**Required biaxial strain in the (10-10) plane for a target density in Zr5HfN6 (P-6m2)**

We need the biaxial strain in the (10-10) plane that brings the density of Zr5HfN6 (P-6m2) to 8.173 g/cm³, within 0.020 g/cm³. Runs are made with PET-MAD-S 1.6 in UPET. Runs are possible at 0, +1.2, +2.4 and +3.6 % only.

First run, at 0 %: 8.328 g/cm³.

Current result: too high. From physics, stretching a crystal usually lowers its density. So the search moves to +2.4 %. Result: 8.028 g/cm³.

A linear estimate puts the target near +1.2 %. The run at +1.2 %, the nearest available, gives 8.177 g/cm³.

The result is close enough to 8.173 g/cm³. The search ends here, after three runs.